### Finding the share of Te replaced by S that gives MgTe (wurtzite) a chosen longitudinal speed of sound

The longitudinal speed of sound of MgTe (wurtzite) is to be brought to 3.98 km/s, within 0.06 km/s, by choosing the share of Te replaced by S. r2SCAN calculations in VASP are used. Runs can be made at 0, 25, 50, 75 and 100 % only.

A first calculation at 100 % yields 6.55 km/s.

A result that is too high at an extreme setting leaves settings on one side only. The search therefore continued with 50 %. This run gave 4.63 km/s.

The last two runs define a straight line. It meets the target at about 33 %. The next run is at 25 %, the nearest setting. The result is 4.18 km/s.

The last step went the right way but not far enough. The next run is at 0 %, further on. It gives 3.86 km/s.

The search ended without a suitable setting. The settings 0 % and 25 % are neighbours, and the target lies between their results. Neither result is within the tolerance. The closest is 0 %, with 3.86 km/s. Linear interpolation places the target of 3.98 km/s at about 9 %.

Each run described above is listed below. The rows follow the order of the runs.

```
share replaced (%)	longitudinal speed of sound (km/s)
100	6.55
50	4.63
25	4.18
0	3.86
```